**The minimum direct gap of crystals that contain copper and a search for a chosen value**

The task is to pick, from 8 crystals that contain copper, one with a minimum direct gap of 3.660 eV, allowing 0.070 eV either way. The minimum direct gap of each candidate is calculated with r2SCAN0 in VASP, one at a time. Keep in mind that a different method, PBEsol, was used to relax the crystal structures before these calculations were done. The table below gives the known mean atomic mass of each candidate.

| candidate | structure | mean atomic mass (u) |
|---|---|---|
| ScGaCu2O4 | P-3m1 | 38.22 |
| ScInCu2O4 | C2/m | 43.86 |
| Rb6CuAuO2 | P-6m2 | 80.53 |
| ScAlCu2O4 | P-3m1 | 32.88 |
| GaIn3Cu4O8 | P2/m | 49.77 |
| GaCuO2 | P6_3/mmc | 41.32 |
| TaCu3As2I2 | Cmm2 | 96.90 |
| ScInCu2O4 | P-3m1 | 43.86 |

A useful guide here comes from earlier results for crystals that contain copper. In these, a higher mean atomic mass is mostly found together with a smaller minimum direct gap, and we chose candidates accordingly.

The first candidate is ScGaCu2O4, and its minimum direct gap comes out as 4.767 eV. Since we are above the target, we look for a higher mean atomic mass. For GaIn3Cu4O8 it is 49.77 u, and the result is 2.894 eV. That lies below the target, so we move to GaCuO2, which has a lower mean atomic mass of 41.32 u. The calculation gives 4.839 eV. That lies above the target, so we move to ScInCu2O4 (C2/m), which has a higher mean atomic mass of 43.86 u. The calculation gives 3.701 eV. This crystal is therefore the one we set out to find, with 3.660 eV as the target, and no further candidates needed checking.